For GaBP2 (R3m), runs with MACE-MPA-0 in MACE search for the strain along [0001] under uniaxial stress that brings the volume per atom to 15.793 Å³, within 0.006 Å³. At settings other than -1, -0.5, 0, +0.5 and +1 %, no runs can be done.

Starting at 0 % yields 15.844 Å³. It is known that stretching a crystal usually gives it more volume. With the current value too high, that points to −0.5 %, and the run there gives 15.818 Å³. From the last two results, a straight line suggests roughly −0.98 %. The nearest choice is −1 %, which gives 15.790 Å³. This falls within the tolerance, so the search for 15.793 Å³ ends with three runs.